Solution: picking one of the crystals that contain titanium with a set formation energy

Using PBEsol in Quantum ESPRESSO, candidates among 14 crystals that contain titanium are calculated one by one until one has a formation energy within 0.1000 eV/atom of −0.4423 eV/atom.

Already available for every candidate is its mean atomic mass:

| candidate | mean atomic mass (u) |
|---|---|
| TiVO4 (Pmn2_1) | 27.1 |
| Ti3Ta2NbC6 (P2/m) | 55.9 |
| TiNb2VS8 (C2/m) | 45.1 |
| ZrTi2NbGe4 (P2/m) | 71.3 |
| PbTiO3 (Amm2) | 60.6 |
| HfTiCuRu (P4mm) | 97.7 |
| Hf3TiO8 (C222) | 59.3 |
| Ti3Nb3Bi2 (R32) | 105.0 |
| TiMo6 (Fmmm) | 89.1 |
| Zr5TiN6 (Pmmm) | 49.0 |
| Ti7NbN8 (C2/m) | 33.8 |
| ZrTiO4 (P2_1/m) | 33.8 |
| TiMoN (I-4m2) | 52.6 |
| TiWO5 (Pm) | 44.5 |

To choose the next candidate, use the trend seen earlier for crystals that contain titanium: those with a higher mean atomic mass mostly have a higher formation energy.

1. Starting with TiNb2VS8, the result is −1.0158 eV/atom.
2. That is too low, so a crystal with a higher mean atomic mass comes next: Hf3TiO8, with a mean atomic mass of 59.3 u. It gives −3.4910 eV/atom.
3. The rule of thumb fails for Hf3TiO8, whose result moved away from the target. Since mean atomic mass does not settle it alone, the search goes on. Since the value is too low, the search moves to a higher mean atomic mass. The choice is Ti3Nb3Bi2 (105.0 u), which gives −0.1050 eV/atom.
4. By a linear estimate from the last two results, the target lies at a mean atomic mass near 100.4 u. Closest among the rest is HfTiCuRu, at 97.7 u, which gives −0.4044 eV/atom.

That matches the target of −0.4423 eV/atom, and the search stops after four runs.